For 17 films that contain ruthenium, the work function is calculated successively with PBEsol in GPAW until one is found with a value of 5.7 eV, within 0.1 eV.

Earlier calculations provide the mean nearest-neighbour distance of each candidate, as listed in the following table.

| candidate | crystal structure | film | mean nearest-neighbour distance (Å) |
|---|---|---|---|
| PtRu(110) | P4/mmm | 9.5 Å | 2.6369 |
| Y5Ru2(001) | C2/c | 7.1 Å | 2.6557 |
| ZnRu2Si(110) | P4/mmm | 8.2 Å | 2.4919 |
| Ru2B3(10-10) | P6_3/mmc | 10.0 Å | 2.0044 |
| Al4RuOs(110) | C2/m | 5.9 Å | 2.5139 |
| HfAlRu2(110) | – | 9 Å, Al at the surface | 2.6164 |
| RuWO4(100) | Cmmm | 6.8 Å | 1.8860 |
| RuMoGe2(100) | P2_1 | 14.7 Å | 2.4659 |
| TiCuRu2(110) | P4/mmm | 8.7 Å | 2.5190 |
| AlCoRu(001) | Cmcm | 8.5 Å | 2.4181 |
| Al4CuRu(11-20) | R-3m | 4.1 Å | 2.4404 |
| RuO2(100) | rutile | 8.9 Å | 1.9056 |
| ScRu(110) | CsCl type | 13.4 Å | 2.7107 |
| NbAlRu2(110) | Heusler | 8.7 Å | 2.5760 |
| IrRuSi4(11-20) | R-3m | 7.7 Å | 2.3991 |
| Li2Hf3Ru5(110) | – | 11 Å, Li at the surface | 2.6578 |
| TiRu(110) | CsCl type | 12.9 Å | 2.5942 |

Earlier results for films that contain ruthenium show that those with a larger mean nearest-neighbour distance mostly have a smaller work function, and this tendency guides the choice of candidates.

1. Starting with PtRu(110), the calculated work function amounts to 5.4 eV.
2. Because this value is below the target, the next calculation concerns Al4RuOs(110), whose mean nearest-neighbour distance is smaller, at 2.5139 Å. It returns 4.3 eV.
3. The result for Al4RuOs(110) moved away from the target, contrary to the rule of thumb, which shows that the mean nearest-neighbour distance does not determine the outcome alone. The search continues nonetheless. As the result is too low, RuO2(100) is chosen next, its mean nearest-neighbour distance of 1.9056 Å being smaller. It produces 5.7 eV.

The value lies within the tolerance of the target, and the crystal sought has been identified after three runs.